For Cu2SiSeS2 (Imm2), the thickness of a film with (010) faces is changed until the band gap is 0.400 eV, within 0.020 eV. All runs are done with PBEsol in Quantum ESPRESSO. Only the values 5.5, 11, 16.5 and 22 Å can be sampled in the calculations.

At 16.5 Å, the first run gives 0.343 eV. The result is below the target. A single run cannot show the direction, so the next run is at 11 Å. It gives 0.388 eV. The value is within the tolerance. No further runs are needed. The search took two runs.